Target estimated Vickers hardness across crystals of space group P31m that contain nitrogen

The aim is to find, among 13 crystals of space group P31m that contain nitrogen, one with an estimated Vickers hardness of 3.4 GPa, within 0.5 GPa. Candidates are calculated one by one with MACE-MPA-0 in MACE. The table lists the volume per atom for each candidate, taken from earlier calculations.

| candidate | volume per atom (Å³) |
|---|---|
| AlGa5N6 | 11.5 |
| AlIn5N6 | 15.1 |
| B6As2PN3 | 9.7 |
| B6AsP2N3 | 9.3 |
| Al5InN6 | 11.4 |
| Al6As3P2N | 19.7 |
| In6P5N | 24.3 |
| Al5GaN6 | 10.8 |
| In6As3P2N | 25.7 |
| Al2Ga3InP3N3 | 16.0 |
| Ga6P5N | 19.1 |
| Al6As3PN2 | 17.6 |
| Al2Ga3InAs3N3 | 17.1 |

Among crystals of space group P31m that contain nitrogen, earlier results link a larger volume per atom to a lower estimated Vickers hardness in most cases. The search uses this.

The first run, on Al5InN6, yields 15.0 GPa. A larger volume per atom should lower the result, so In6P5N (24.3 Å³) follows and gives 4.2 GPa. By a linear estimate from the last two results, the target lies near a volume per atom of 25.3 Å³. The closest candidate left is In6As3P2N (25.7 Å³), which yields 3.5 GPa. The search ends here. This crystal meets the target of 3.4 GPa.